Finding the right share of Hf replaced by Ta for a chosen bulk modulus in Hf8C5 (R-3m)

The goal is a bulk modulus of 190 GPa for Hf8C5 (R-3m), give or take 4 GPa. The question is what share of Hf replaced by Ta gets there. We use MACE-MPA-0 calculations in MACE to find out. Runs were possible at a fixed set of settings only. These were 12.5, 62.5, 87.5 and 100 %.

At 100 %, the calculation gives 275 GPa. The first run sat at one end of the range of settings, and its value was too high. That leaves only settings on one side. The next run uses 87.5 %. It gives 257 GPa. A linear estimate puts the target at roughly 41 %. We try 62.5 %, the nearest setting, and get 226 GPa. Fitting a straight line to the last two runs gives about 33 %. So the next run is at 12.5 %. It gives 191 GPa. This is close enough to the target of 190 GPa. The search stops after four runs.